# Among crystals of four elements, a crystal with the right band gap

Calculations with HSE06@PBE in GPAW, one candidate at a time, are used to find which of 13 crystals of four elements has a band gap of 4.150 eV, allowing 0.200 eV. The crystal structures used here had previously been brought to equilibrium with r2SCAN.

Each candidate comes with a known mean atomic mass, collected in the table below.

```
candidate            mean atomic mass (u)
Al6Sb4AsP (Pm)                         63
Cs2AgAuCl6 (I4/mmm)                    78
La2LuAlO6 (P-6m2)                      58
ZrHf2Pb3O9 (Amm2)                      81
K2IBrO6 (R3m)                          38
Li14P2N6O3 (P-3)                       12
Pb6TeSe3S2 (Cm)                       139
BaHf2SnO6 (Pmm2)                       71
RbSn2P3O12 (R-3)                       34
YMg2NbO6 (Cc)                          33
GaBAsP (R3m)                           47
Al5GaP4N2 (Cm)                         30
Mg2Cd3Hg3Se8 (P222)                   101
```

Past results for crystals of four elements suggest that a higher mean atomic mass mostly comes with a smaller band gap. The search leans on that tendency when picking candidates.

The first candidate is RbSn2P3O12, and its band gap comes out at 5.706 eV. The value lies above the target. A higher mean atomic mass is needed, and Al6Sb4AsP, with 63 u, gives 1.181 eV. A linear estimate places the target at a mean atomic mass of around 44 u, so the next candidate is GaBAsP, whose mean atomic mass is 47 u. It gives 1.375 eV. That is too low, so the next candidate should have a lower mean atomic mass: K2IBrO6, with 38 u. It gives 4.263 eV. That falls inside the tolerance, so this is the crystal the search set out to find.